Palladium vacancies: looking for a suitable defect formation energy

I looked for one of 11 palladium vacancies with a defect formation energy of 2.575 eV within 0.060 eV, calculating the candidates one by one with PBE in the unnamed code. The candidates' outward shifts of the neighbours, from calculations done earlier, are set out in this table:

| candidate | crystal structure | defect | mean outward shift of neighbours (Å) |
|---|---|---|---|
| Au3Pd | Cu3Au type | Pd vacancy, cell of 31 atoms | −0.03 |
| Hf2Pd | antifluorite | Pd vacancy, cell of 23 atoms | −0.11 |
| PdPtSi | P-62m | Pd vacancy, cell of 26 atoms | −0.02 |
| HfPdSi | Pnma | Pd vacancy, cell of 23 atoms | −0.03 |
| CsKPdBr4 | Pmmm | Pd vacancy, cell of 27 atoms | −0.07 |
| Ni3Pd2Pt3Si4 | Pm | Pd vacancy (12-fold site), cell of 23 atoms | −0.11 |
| Pd2Rh | CdI2 type | Pd vacancy, cell of 26 atoms | −0.05 |
| Ba2PdO3 | Immm | Pd vacancy, cell of 29 atoms | 0.28 |
| LaPd2Ge2 | I4/mmm | Pd vacancy, cell of 24 atoms | −0.10 |
| Pd2Pt2Si3Ge | Pm | Pd vacancy (next to 2 Ge, 4 Pt and 4 Si), cell of 31 atoms | −0.10 |
| PdPtGe2 | Pmn2_1 | Pd vacancy, cell of 31 atoms | −0.08 |

Past results for palladium vacancies show the outward shift of the neighbours and defect formation energy moving in opposite directions for the most part, with a larger outward shift of the neighbours generally meaning a lower defect formation energy. That shaped the order of the search.

1. First up was the Pd vacancy in Ba2PdO3, at 1.157 eV.
2. That is too low, so the next candidate had a smaller outward shift of the neighbours: the Pd vacancy in PdPtSi, at −0.02 Å. It gave 1.167 eV.
3. The value falls short, which calls for a smaller outward shift of the neighbours. The Pd vacancy in Hf2Pd, with −0.11 Å, gave 2.593 eV.

So this is the crystal in question, and the search ended after three runs.